**Search over biaxial strain in the (111) plane for a target in-plane stress of Ge (diamond)**

It is to be determined at which biaxial strain in the (111) plane the in-plane stress of Ge (diamond) is -2.9 GPa, with a tolerance of 0.3 GPa. LDA calculations in VASP are used for this. Only the settings -1.6, -0.8, +0.8 and +1.6 % are available for the runs.

A first run was made at +1.6 %, giving 2.4 GPa.

It is known that more stretching needs more tensile stress. As the current value is too high, -0.8 % is chosen for the next run, and a value of -1.4 GPa is obtained.

Drawing a straight line through the last two results gives about -1.75 % for the target. At -1.6 %, the nearest setting available, -2.9 GPa was found.

The result lies within the tolerance of the target, and no further runs are made. In total, three runs were required.